We want to know at what share of K replaced by Cs the lattice parameter a of K2AgBi (Cmcm) comes to 11.73 Å, give or take 0.06 Å. To find out, we run PBE in VASP 6.6.1. Runs can only be done at the following settings: 0, 25, 75 and 100 %.

At 0 %, our first calculation gives 10.80 Å.

The first run used the setting at one end of the range, and its result was too low. That leaves only the settings on one side, so the next run uses 75 %, which gives 11.72 Å.

That is close enough to 11.73 Å, and the search ends after two runs.